**Matching a wanted formation energy within a set of crystals of space group Pm that contain arsenic**

The task is to find a crystal with a formation energy of −0.28 eV/atom, within 0.01 eV/atom. There are 11 crystals of space group Pm that contain arsenic to choose from. We calculate them one by one with r2SCAN in the unnamed code.

For each candidate we already know the mean atomic mass:

```
candidate     mean atomic mass (u)
Ga3SbAs2                      80.1
Ga2AsP                        61.3
AlGa2SbAs2                    73.0
Al2In2BiAs3                   89.7
GaB3Sb2AsP                    56.4
AlGa2InSbAs3                  78.5
Ga4In4AsP7                    64.4
Ta2NbAsO10                    49.3
Ga7InAs8                      75.1
In3SbAs2                     102.7
Zr2BiAs3S12                   55.6
```

For crystals of space group Pm that contain arsenic, earlier results link mean atomic mass and formation energy. Where the mean atomic mass is higher, the formation energy is mostly higher too. This helps us pick candidates.

1. We start with GaB3Sb2AsP. The result is 0.17 eV/atom.
2. The value is above the target. Next comes Ta2NbAsO10, whose mean atomic mass is lower at 49.3 u. The result is −2.45 eV/atom.
3. A linear estimate through the two most recent results gives a mean atomic mass of about 55.2 u. Of the candidates still available, Zr2BiAs3S12 lies nearest at 55.6 u, and its result is −0.54 eV/atom.

No crystal was found. The wanted mean atomic mass lies between 55.6 u and 56.4 u, judging by the results and the rule that guided the search. The untried candidates all fall outside this range. The closest was Zr2BiAs3S12, with −0.54 eV/atom.